**Determination of the pressure that gives NbP (I4_1md) a prescribed entropy at 298 K**

Calculations with PBEsol in VASP are used to find the pressure at which the entropy at 298 K of NbP (I4_1md) comes to 20.7 J/(K·mol of atoms), allowing a deviation of 0.1 J/(K·mol of atoms). The available settings are restricted to 0, 3, 6 and 12 GPa, and no intermediate values can be computed.

The search begins at 3 GPa, where the value obtained is 20.4 J/(K·mol of atoms).

The result lies below the target. To establish which way to move, a second run is made at 0 GPa, yielding 20.9 J/(K·mol of atoms).

Between the adjacent settings 0 GPa and 3 GPa the result passes the target of 20.7 J/(K·mol of atoms), yet neither falls within the tolerance. Interpolating linearly gives about 1.2 GPa as the point where the target would be reached. Of the two, 0 GPa comes closest, at 20.9 J/(K·mol of atoms).